## Finding the biaxial strain in the (001) plane that gives Cu2ZnSnS4 (I-4) a chosen minimum direct gap

The question here is which biaxial strain in the (001) plane sets the minimum direct gap of Cu2ZnSnS4 (I-4) to 0.24 eV, within 0.01 eV, and we answer it with AM05 calculations in SIESTA. We use crystal structures that were relaxed beforehand with r2SCAN. Calculations are possible at 0, +1, +2 and +3 % and at no intermediate or further settings.

We start at 0 % and obtain 0.37 eV. A first result above the target at the outermost setting leaves only one direction open. The search therefore turns to +2 % and finds 0.28 eV. From a linear estimate through the last two runs, the target lies at about +2.9 %. The closest setting we can use is +3 %, which gives 0.24 eV. The result meets the target within the tolerance, and the search stops after three runs.

The following table summarises all of these runs in the sequence in which they are carried out.

| strain (%) | minimum direct gap (eV) |
|---|---|
| 0 | 0.37 |
| 2 | 0.28 |
| 3 | 0.24 |